We sought the biaxial strain in the (0001) plane at which the volume per atom of Mo2Se3S (P3m1) reached 19.39 Å³ to within 0.05 Å³, using PBE+D3(BJ) calculations in VASP 6.6.1. The search was limited to the settings for which runs were possible, namely -1, 0, +1 and +2 %.

Starting at 0 %, we obtained 19.08 Å³. Because stretching a crystal usually gives it more volume, and the value so far was too low, we moved to +2 %. It gave 19.71 Å³. From a straight line through the last two points, the target lay at about +1.0 %. The run at +1 %, the nearest setting, gave 19.40 Å³. It was within the tolerance, so the search stopped there.